Which of 10 crystals of three elements has a density of 8.3 g/cm³, within 0.2 g/cm³? The density is calculated for one candidate at a time with PET-OMat-S in UPET.

Known values of mean atomic mass for the candidates:

```
candidate	mean atomic mass (u)
Na2WO4 (Cmcm)	41.97
InAu2Sb3 (Imm2)	145.67
RuWO5 (I4mm)	52.13
TiWSe2 (P-3m1)	97.41
NiPdSi2 (P2_1)	55.32
Ni2PCl (P-4m2)	45.95
BaRu2As2 (I4/mmm)	97.86
Co2NiCu (P-6m2)	60.03
NbAl2Ru3 (Cmmm)	75.01
AlGa7N8 (P3m1)	39.19
```

The choice follows a trend seen in earlier results for crystals of three elements: where the mean atomic mass is higher, the density is mostly higher.

First calculated: BaRu2As2, at 7.4 g/cm³.

Too low. The next choice is InAu2Sb3, whose mean atomic mass is higher at 145.67 u. It yields 8.4 g/cm³.

The target of 8.3 g/cm³ is met by InAu2Sb3, at 8.4 g/cm³, after two runs.